For CoNi3 (I4/mmm), we want a mean nearest-neighbour distance of 2.4293 Å (within 0.0010 Å) and ask which strain along [001] under uniaxial stress gives it. Calculations with PBEsol in GPAW 26.7.0 were used to find out. The runs were limited to 0, +1, +2 and +3 %, so no other settings were available to us.

We started at +1 % and got 2.4379 Å.

This is too high, and one run cannot tell us which way to go, so we tried 0 % next. It gives 2.4464 Å.

The linear estimate from the last two runs is about +2.0 %. We used +2 %, the nearest available setting, which gives 2.4298 Å.

This meets the target of 2.4293 Å within the tolerance, which ends the search.